This memo sets out a search for the strain along [001] under uniaxial stress giving Ta2WMo2 (Fmmm) a uniaxial stress of 3.951 GPa within 0.400 GPa, using PBEsol calculations in VASP. The settings that can be calculated are -1.6, -0.8, +0.8 and +1.6 %. Values in between cannot be run.

At +0.8 % the result is 2.022 GPa.

The value so far is too low. Since more stretching needs more tensile stress, the next setting is +1.6 %, on the side this indicates. It gives 3.965 GPa.

That is close enough to the target, and the search stops at this point.